Dependence of the effective hole mass of MgCdSn2O6 (R3) on biaxial strain in the (11-20) plane

The biaxial strain in the (11-20) plane at which MgCdSn2O6 (R3) attains an effective hole mass of 2.25 mₑ, within 0.01 mₑ, is sought through calculations with PBE in CP2K. The runs are restricted to -2.4, -1.2, 0 and +1.2 %.

At 0 % the result is 2.36 mₑ.

To learn which way lowers the value, which is too high, a second run at +1.2 % follows, with 2.41 mₑ.

A linear estimate places the target at about −2.6 %. The run at the nearest setting, −2.4 %, yields 2.21 mₑ.

By a straight line through the two latest runs, the target lies at about −1.7 %, so −1.2 % is next, giving 2.28 mₑ.

Between the neighbouring settings −2.4 % and −1.2 %, the result passes 2.25 mₑ, but neither setting comes within the tolerance. −1.2 % comes closest, with 2.28 mₑ. A linear estimate puts the target at about −1.7 %.